Searching for a wanted density of states near the Fermi level across crystals that contain arsenic

Here we search among 10 crystals that contain arsenic for a density of states near the Fermi level of 0.10 states/eV per atom. A result within 0.02 states/eV per atom counts as a match. We calculate the candidates one after another with TPSS in VASP 6.6.1. The atomic positions and cell shapes come from an earlier relaxation with r2SCAN.

The table below lists the mean atomic mass of each candidate, which is already known:

```
candidate     structure  mean atomic mass (u)
Ta2Nb3As5          C2/m                 101.5
TaNb3AsP3            Cm                  78.4
SrPd2As2         I4/mmm                  90.1
CoIrAsP            Pmm2                  89.3
Nb2SiAs        P6_3/mmc                  72.2
Al4As3N            Amm2                  43.3
In3AsPN            P3m1                  77.4
Sr2Ti2As2OF2     I4/mmm                  52.8
Nb2AsC         P6_3/mmc                  68.2
TaNbAs2            R-3m                 105.9
```

Let us use what is already known about crystals that contain arsenic. For these crystals, earlier results show that a higher mean atomic mass mostly comes with a higher density of states near the Fermi level, and this helps us decide which candidate to try.

First we take Ta2Nb3As5, for which the density of states near the Fermi level is 0.60 states/eV per atom. Since the value exceeds the target, the next candidate should have a lower mean atomic mass. The calculation for Nb2AsC, whose mean atomic mass is 68.2 u, gives 0.35 states/eV per atom. To bring the value down, a crystal with a lower mean atomic mass is needed. Al4As3N, with a mean atomic mass of 43.3 u, gives 0.11 states/eV per atom. Because this result is within the tolerance, this crystal is the one we were looking for.